At which strain along [111] under uniaxial stress does the mean nearest-neighbour distance of CsMgF3 (cubic perovskite) come to 2.3067 Å, within a tolerance of 0.0020 Å? This is established through calculations with MACE-MPA-0 using MACE. For this purpose, computations are limited to the values -3, -1.5, 0, +1.5 and +3 %.

The first run, at 0 %, gives 2.2969 Å.

It is known that stretching a crystal usually moves its atoms apart. As the value at this stage is too low, the search proceeds to +3 %, which gives 2.3061 Å. With this result the target of 2.3067 Å is met within the tolerance, and the search is complete.